The question is which of 12 crystals that contain aluminium reaches a volume per atom of 16.090 Å³, with a tolerance of 0.600 Å³. Candidates are calculated individually with HSE06 in the unnamed code. The mean atomic mass is already known for every candidate and is listed below.

| candidate | structure | mean atomic mass (u) |
|---|---|---|
| Ti2AlC | R-3m | 33.68 |
| AlAuS2 | P3m1 | 72.02 |
| Ca2AlAgTe4 | I-42m | 90.68 |
| Al2In3P5 | R3m | 55.33 |
| HfZn3Al2Ga | C2/m | 71.19 |
| Mg2AlCuSe4 | I-42m | 56.88 |
| MnAlCdAgO4 | I-4 | 45.77 |
| AlGa3GeSb2Te | Cm | 84.99 |
| TiAl2 | Cmcm | 33.94 |
| AlB3As2P2 | Fmm2 | 33.90 |
| Al2GaInCu4O8 | C2/m | 38.79 |
| Ti2AlW | P4/mmm | 76.64 |

For crystals that contain aluminium, earlier results link a higher mean atomic mass with a larger volume per atom in most cases. Candidates are picked on that basis.

1. For the first candidate, HfZn3Al2Ga, the volume per atom comes out as 18.254 Å³.
2. The value exceeds the target, so the search moves to a lower mean atomic mass. Mg2AlCuSe4, at 56.88 u, gives 24.138 Å³.
3. The value for Mg2AlCuSe4 went the wrong way, which shows that mean atomic mass does not fully determine the result. The search continues. Since the value is above the target, a crystal with a lower mean atomic mass is chosen next. This is TiAl2 (33.94 u), which gives 15.968 Å³.

The result matches the target of 16.090 Å³ within the tolerance, so this crystal is the one sought.